This search concerns Co2Cu2Ag (C2/m) and its uniaxial stress. The target is -1.2 GPa, with a tolerance of 0.1 GPa. The setting to vary is the strain along [001] under uniaxial stress, and the runs use PBEsol in VASP 6.6.1. Runs can be carried out at -2, -1, +1 and +2 % and at no other settings.

At -1 %, the first run gives -0.6 GPa. At this point the value is too high. The relevant fact is that more stretching needs more tensile stress. This points to -2 % as the next setting. The run gives -1.2 GPa. The result falls inside the tolerance. The search is complete.